## Finding the share of Al replaced by Ga at which AlN (zinc blende) has a given volume per atom

Find the share of Al replaced by Ga for which the volume per atom of AlN (zinc blende) equals 10.346 Å³, within 0.040 Å³. The calculations use PBEsol+D3(BJ)-ATM and run in the unnamed code. Only the following settings can be computed: 0, 25, 50, 75 and 100 %.

First, a run at 25 %. This gives 10.546 Å³.

We are too high, but one run cannot show the way. The next run is at 0 %. It gives 10.333 Å³. The result lies within the tolerance. We are done after two runs.